The band gap of crystals that contain oxygen and the search for a target value

The question is which of 9 crystals that contain oxygen reaches a band gap of 1.0 eV, with a tolerance of 0.2 eV. revPBE+D3(BJ) calculations in CP2K test one candidate at a time. The structures used here had earlier been relaxed with PBEsol.

Already available for each candidate is its mean atomic mass, as follows.

<table>
<tr><th>candidate</th><th>structure</th><th>mean atomic mass (u)</th></tr>
<tr><td>SiGeO4</td><td>Pmn2_1</td><td>27.45</td></tr>
<tr><td>ZnAl2O4</td><td>spinel</td><td>26.19</td></tr>
<tr><td>ZnCdGeO4</td><td>Imma</td><td>44.92</td></tr>
<tr><td>GaAgO2</td><td>R3m</td><td>52.40</td></tr>
<tr><td>Si3GeO8</td><td>P-4m2</td><td>23.74</td></tr>
<tr><td>Na2Cu2TeO6</td><td>C2/m</td><td>36.06</td></tr>
<tr><td>LaLuO3</td><td>R-3c</td><td>72.38</td></tr>
<tr><td>Ba8P4H2O</td><td>I4/mmm</td><td>82.70</td></tr>
<tr><td>Si2GeO6</td><td>C2</td><td>24.98</td></tr>
</table>

For crystals that contain oxygen, earlier results show that the band gap is mostly smaller when the mean atomic mass is higher, so the next candidate is chosen with that in mind.

Calculated first, GaAgO2 gives a band gap of 0.5 eV.

That is too low, so a crystal with a lower mean atomic mass comes next: ZnCdGeO4, with 44.92 u. It gives 0.9 eV.

Its result matches the target of 1.0 eV within the tolerance, and the search stops after two runs.